Searching among oxygen vacancies for a chosen defect formation energy

In this example we have 8 oxygen vacancies and want to find one whose defect formation energy is 6.6 eV, within 0.1 eV. The defect formation energy is calculated for one candidate at a time, using PBE in Quantum ESPRESSO 7.5.

Before we start, it helps to look at what earlier calculations tell us. The following table gives the maximum shift of a host atom for each candidate.

| candidate | crystal structure | defect | max. shift of a host atom (Å) |
|---|---|---|---|
| ScInAu2O4 | P-3m1 | O vacancy (next to 1 Au and 3 Sc), cell of 31 atoms | 0.92 |
| BaTiO3 | Amm2 | O vacancy (next to 1 Ti), cell of 29 atoms | 0.33 |
| In2CdO4 | spinel | O vacancy, cell of 27 atoms | 0.35 |
| SrLi2Nb2O7 | Cmcm | O vacancy (site 2 of 4), cell of 23 atoms | 0.59 |
| HfO2 | I4_1/amd | O vacancy, cell of 29 atoms | 0.04 |
| ZrHf3O8 | Amm2 | O vacancy (site 2 of 6), cell of 23 atoms | 0.09 |
| LaYO3 | P3m1 | O vacancy (4-fold site), cell of 29 atoms | 0.10 |
| HfIrRu2O8 | Pmmm | O vacancy (next to 3 Ru), cell of 23 atoms | 0.21 |

Earlier results for oxygen vacancies show that those with a larger maximum shift of a host atom mostly have a lower defect formation energy, and we can use this to guide our choice.

We begin with the O vacancy in HfIrRu2O8, whose defect formation energy comes out as 3.6 eV. To bring the value up toward the target, we pick a crystal with a smaller maximum shift of a host atom, namely the O vacancy in HfO2 with 0.04 Å. It yields 6.6 eV. With this result we have found the crystal we were after, and no further calculations are needed. In total, the search for 6.6 eV took two runs.